## Effect of strain along [100] under uniaxial stress on the volume per atom of ZrO2 (P2_1/c)

At which strain along [100] under uniaxial stress does the volume per atom of ZrO2 (P2_1/c) equal 11.801 Å³, within 0.010 Å³? The question is answered by rigid-ion Morse calculations in LAMMPS. Runs are restricted to the settings -1.2, 0, +1.2 and +2.4 %.

The search begins at +2.4 %, where the result is 11.982 Å³. At this stage the result was too high. It is known that stretching a crystal usually gives it more volume. Accordingly, the search moved to +1.2 %, where the calculated value was 11.890 Å³. The straight line through the two most recent points crosses the target at about 0.0 %. A run at 0 %, the nearest available setting, gives 11.799 Å³. As this is within the tolerance of the target value, no further runs were made. The search required three runs.